The target is a bulk modulus of 138.3 GPa, within 7.0 GPa, among 10 crystals that contain nitrogen. Each candidate is calculated separately with SevenNet-0 in SevenNet. For each candidate, the volume per atom is known from earlier calculations:

| candidate | structure | volume per atom (Å³) |
|---|---|---|
| Hf2MoCN2 | P-3m1 | 11.41 |
| HfTa3Nb2N6 | Cm | 11.07 |
| Zr2HfCN2 | I4mm | 12.37 |
| Al3Ga3In2N8 | Cm | 12.33 |
| Zr3HfN4 | Pm-3m | 12.15 |
| TaNb3N4 | C2 | 11.05 |
| Zr3Ti2NbN6 | C2/m | 11.33 |
| Al5B3N8 | Pm | 8.81 |
| MgCdNF | P3m1 | 15.83 |
| HfN | rock salt | 11.68 |

Earlier results for crystals that contain nitrogen show that those with a larger volume per atom mostly have lower values of bulk modulus. This guides the choice.

First comes Hf2MoCN2, which gives 289.4 GPa. This is more than the target, which points toward a larger volume per atom. MgCdNF, with 15.83 Å³, gives 66.7 GPa. The value is too low, so Zr2HfCN2 is tried next for its smaller volume per atom of 12.37 Å³. It gives 242.1 GPa. For a target of 138.3 GPa, the search rule and the results so far narrow the volume per atom to between 12.37 Å³ and 15.83 Å³. No untried candidate lies in this interval, so the search stops here. The closest result remains 66.7 GPa, for MgCdNF.